The question is at which biaxial strain in its plane the work function of CeTe3 (single layer) reaches 4.810 eV, within 0.020 eV. Calculations with r2SCAN+rVV10 in VASP answer it. The crystal structures had been relaxed with LDA before these calculations. Only the settings -2, -1, 0, +1 and +2 % are available for runs.

The first run is made at +2 %. It gives 5.112 eV. Step one took the extreme setting. The value came out too high. This leaves settings on a single side. 0 % is chosen next. The result is 4.921 eV. A straight line through the last two runs reaches the target at about -1.2 %. The nearest available setting is -1 %. It gives 4.817 eV. This value is within the tolerance around the target of 4.810 eV. The search is complete after three runs.